For LuYSi2O7 (C2/m), the biaxial strain in the (100) plane is varied until the minimum direct gap comes within 0.01 eV of 5.00 eV, with each setting calculated in SIESTA at the AM05 level. Prior to these calculations, all structures were relaxed with r2SCAN. No setting other than -1.5, -1, -0.5 and 0 % can be used in a run.

At 0 %, a value of 4.86 eV is obtained in the first run.

The first run was made at the extreme setting of the range, and the value obtained there was too low. Only settings on one side remain, so −1 % is run next. It gives 4.95 eV.

The last two runs are joined by a straight line, which meets the target at roughly −1.56 %. A run at −1.5 %, the nearest available setting, yields 5.00 eV.

This result is accepted as within the tolerance, and the search is concluded.